## Finding a suitable Young's modulus among crystals that contain indium

Using PET-OMAD-S+D3(BJ) in UPET 0.3.1, we calculate the Young's modulus of 14 crystals that contain indium one at a time until one reaches 131.8 GPa, within 8.0 GPa.

As a starting point, the following table gives the mean nearest-neighbour distance of each candidate, taken from earlier calculations.

```
candidate,structure,mean nearest-neighbour distance (Å)
AlIn2P3,P3m1,2.429
Sc3In2N5,R-3m,2.243
Al3InSb2As2,Fmm2,2.521
GaIn2Sb2As,Imm2,2.577
AlGaIn4N6,Pc,2.015
InN,zinc blende,2.147
In2Cu2SeS3,C2,2.319
InCd2CuSe4,I-42m,2.456
Ga3In2P5,R3m,2.381
AlGaInN3,P2_1,1.934
AlInAsP,Pmm2,2.427
In7Sb2As5,R3m,2.640
Sc2GaIn2N5,R3m,2.209
GaIn2AsN2,Imm2,2.093
```

Earlier results give a useful pointer here: among crystals that contain indium, those with a larger mean nearest-neighbour distance tend, in most cases, to have a lower Young's modulus.

The search starts with Al3InSb2As2, whose Young's modulus is found to be 72.5 GPa.

As the value is too low, the next candidate should have a smaller mean nearest-neighbour distance. For Ga3In2P5, with 2.381 Å, the calculation gives 94.5 GPa.

From a linear estimate based on the last two results, the target should lie at a mean nearest-neighbour distance near 2.144 Å. The nearest remaining candidate, InN at 2.147 Å, gives 136.1 GPa.

The search thus ends with this crystal, which matches the target of 131.8 GPa within the tolerance. In total it took three runs.